# Finding a target formation energy among crystals that contain rubidium

I looked for a crystal with a formation energy of -3.37 eV/atom, within 0.08 eV/atom, among 11 crystals that contain rubidium, working through them one at a time with PBEsol+D3 in SIESTA.

The table below lists the volume per atom of each candidate, taken from earlier calculations.

```
candidate            volume per atom (Å³)
Rb2AlAuF6 (Fm-3m)                  15.483
Rb2SnCl6 (Fm-3m)                   28.361
Rb2SnBr6 (Fm-3m)                   33.070
Rb2NaAlF6 (Fm-3m)                  13.970
Rb2SnF6 (Fm-3m)                    17.881
Rb4HCl3 (P4/mmm)                   33.688
Rb2GeSnBr6 (P4/mmm)                34.700
Rb4ClF3 (Pm-3m)                    25.952
Cs2RbKS6 (Cm)                      28.560
Rb2KAlF6 (Fm-3m)                   15.923
Rb2GeSnI6 (P4/mmm)                 42.423
```

Since earlier results for crystals that contain rubidium show that a larger volume per atom mostly comes with a higher formation energy, I let this guide the choice.

The search began with Rb2AlAuF6, at -2.72 eV/atom. That is too high, so next I took a crystal with a smaller volume per atom: Rb2NaAlF6, whose volume per atom is 13.970 Å³. It gave -3.37 eV/atom. That makes this crystal the one being looked for, and the search stops here.